We look for the biaxial strain in the (0001) plane at which InCu3O2 (R-3m) has a density of 6.095 g/cm³. A deviation of up to 0.008 g/cm³ is accepted. Each run is a PBEsol calculation with VASP. Runs are only possible at -1.6, -0.8, 0, +0.8 and +1.6 %.

The search begins at +1.6 %, with a result of 5.979 g/cm³. The search stands at a value that is too low. It is known that stretching a crystal usually lowers its density. Following that, the next setting is 0 %. It gives 6.051 g/cm³. A straight line through the last two runs reaches the target at about -0.98 %. The nearest available setting is -0.8 %, which gives 6.095 g/cm³. This value is close enough to the target of 6.095 g/cm³. The search took three runs.